A target maximum zone-centre phonon frequency without LO shift among crystals of the Cu3Au type

Among 14 crystals of the Cu3Au type, I looked for one with a maximum zone-centre phonon frequency without LO shift of 219 cm⁻¹, within 5 cm⁻¹. I calculated the maximum zone-centre phonon frequency without LO shift with PET-OMat-S in UPET, one candidate at a time. The mean atomic mass of each candidate was already known. I list it below.

| candidate | mean atomic mass (u) |
|---|---|
| Ti3Rh | 61.6 |
| TiPt3 | 158.3 |
| NiPd3 | 94.5 |
| AlNi3 | 50.8 |
| TiCo3 | 56.2 |
| MnPt3 | 160.0 |
| ZnAl3 | 36.6 |
| Cu3Pt | 96.4 |
| YAl3 | 42.5 |
| YGa3 | 74.5 |
| La3In | 132.9 |
| NbZn3 | 72.3 |
| V3Zn | 54.6 |
| NiPt3 | 161.0 |

The choice of candidates follows earlier results for crystals of the Cu3Au type: there, those whose mean atomic mass is higher mostly have a maximum zone-centre phonon frequency without LO shift that is lower.

For the first candidate, Ti3Rh, I obtained 292 cm⁻¹.

To bring the value down, I turned to a crystal with a higher mean atomic mass. That was La3In, at 132.9 u, which gave 97 cm⁻¹.

From a linear estimate through the last two results, the target lies near a mean atomic mass of 88.3 u. The closest remaining candidate is NiPd3, at 94.5 u. It gave 222 cm⁻¹.

With this result within the tolerance, the search is over after three runs, and this is the crystal I was after.